Crystals that contain zinc: identification of a crystal with a target formation energy

Among 10 crystals that contain zinc, one with a formation energy of -1.19 eV/atom (tolerance 0.04 eV/atom) is sought. Each candidate is calculated in turn at the PBEsol level in the unnamed plane-wave code. Values of volume per atom for each candidate, from earlier calculations, are listed below.

\begin{tabular}{lrr}
\hline
candidate & structure & volume per atom (Å³) \\
\hline
Zn2CdHg3Te3S3 & Cm & 27.5 \\
ZnNiPd2 & P4/mmm & 13.1 \\
Zn2GeO3 & Imm2 & 12.9 \\
Zn3CdO4 & Cm & 12.8 \\
ZnCdO2 & P3m1 & 13.8 \\
ZnHgPb2S4 & Cm & 25.1 \\
Zn2SeS & C2/m & 17.1 \\
Zn3HgSe2S2 & P3m1 & 22.2 \\
Zn2CdHgS4 & Pm & 22.0 \\
Mg2ZnHgTeS3 & Cm & 24.4 \\
\hline
\end{tabular}

Earlier results for crystals that contain zinc show that those with a larger volume per atom mostly have a higher formation energy. This guides the choice of candidates.

For Zn2CdHgS4, the first candidate, the calculated formation energy is -0.59 eV/atom. Too high. Moving to a smaller volume per atom, the next run is ZnNiPd2 (volume per atom 13.1 Å³), with a result of -0.27 eV/atom. Contrary to expectation, ZnNiPd2 lies further from the target. Factors other than the volume per atom evidently matter, and the search goes on. Since the value is above the target, Zn3CdO4 is chosen next for its smaller volume per atom of 12.8 Å³. It yields -1.33 eV/atom. Too low. Moving to a larger volume per atom, the next run is Zn2GeO3 (volume per atom 12.9 Å³), with a result of -1.18 eV/atom. With this result the target of -1.19 eV/atom is met. This is the crystal sought.